A search was made for the pressure that brought the lattice parameter a of TaGa3 (I4/mmm) to 3.771 Å, within 0.004 Å, using calculations with PET-OMat-S in UPET. No settings other than 0, 3, 6 and 9 GPa could be used for the runs.

Starting at 0 GPa, the calculation gave a value of 3.820 Å. The current value was too high, and because pressure usually shortens the lattice parameters, the search turned to the side this implied. At 3 GPa the result was 3.795 Å. The last two results, joined by a straight line, pointed to roughly 5.9 GPa. Since 6 GPa was the nearest available setting, the run was made there, giving 3.771 Å. This met the target of 3.771 Å within the tolerance, and no further runs were made.